Finding the thickness of a film with (11-20) faces that gives MgZnO2 (R3m) its wanted band gap

For MgZnO2 (R3m), we search for the thickness of a film with (11-20) faces that brings the band gap to 5.0 eV, within 0.1 eV. Each run uses GLLB-SC in GPAW 26.7.0. Before these calculations, the crystal structures were relaxed with PBEsol. The available runs use 4.9, 6.5, 8.1 and 9.7 Å, and nothing lies in between.

We start at 6.5 Å and obtain 4.8 eV. This is too low, and a single run does not show which way to go. A second run at 4.9 Å gives 5.0 eV. This lies within the tolerance, so the search stops after two runs.